The question to be answered is at which pressure the mean nearest-neighbour distance of C (diamond) reaches 1.541 Å, within 0.001 Å. It is answered by calculations with LCBOP in LAMMPS. Calculations can be carried out at the following settings only: 0, 2, 4, 6 and 8 GPa.

First, the calculation is carried out at 0 GPa. The result is 1.544 Å.

The next setting is fixed by the observation that pressure usually brings the atoms closer together. As the present value is too high, the run is made at 2 GPa. It gives 1.541 Å.

Since this lies within the tolerance, no further run is needed.